## Finding the biaxial strain in the (010) plane that gives Ti2TaMoSe8 (Pmm2) a chosen density

For Ti2TaMoSe8 (Pmm2), the density is to reach 6.55 g/cm³, within 0.02 g/cm³. The biaxial strain in the (010) plane needed for this is found with rev-vdW-DF2 calculations in VASP. Values can be obtained at -2.4, -1.2, 0, +1.2 and +2.4 %, but not in between.

At 0 %, the first run gives 6.45 g/cm³. So far the value is too low. It is known that stretching a crystal usually lowers its density. The search therefore moves to -2.4 %, which gives 6.67 g/cm³. A straight line through the last two points crosses the target at about -1.1 %. The run at -1.2 %, the nearest setting, gives 6.56 g/cm³. This is within the tolerance. The search ends here.